Al3Ni2 (P-3m1): adjusting the pressure to match a given product of resistivity and mean free path

We want the pressure that brings the product of resistivity and mean free path of Al3Ni2 (P-3m1) to 14.196 ×10⁻¹⁶ Ω m², with a tolerance of 0.020 ×10⁻¹⁶ Ω m². To find it, we run calculations with r2SCAN in the unnamed code at several settings. The available settings are limited to 0, 2, 4 and 6 GPa.

Our first try is at 0 GPa, and it comes out at 14.270 ×10⁻¹⁶ Ω m². We began at one end of the range and got a value above the target. The search can only continue in one direction now. Trying 2 GPa gives 14.189 ×10⁻¹⁶ Ω m². This meets the target of 14.196 ×10⁻¹⁶ Ω m² within the tolerance, which took two runs in all.